On the choice of strain along [0001] under uniaxial stress that gives Ge5Sn3 (P3m1) a desired density

We ask what strain along [0001] under uniaxial stress brings the density of Ge5Sn3 (P3m1) to 5.271 g/cm³, allowing a deviation of 0.006 g/cm³. The answer is sought through calculations with PET-OMat-S in UPET 0.3.1. At our disposal are runs at the settings -3.6, -2.4, -1.2 and 0 % and at no others, and it is within this set that the answer has to be found.

The first run, at 0 %, gives 5.233 g/cm³.
It is known that stretching a crystal usually lowers its density. With the current value too low, this fixes the side on which the search must continue, and the run with -2.4 % returned 5.315 g/cm³.
A straight line through the last two runs reaches the target at about -1.1 %. The nearest available setting is -1.2 %, which gives 5.275 g/cm³.
This lies within the tolerance, and the search ends here.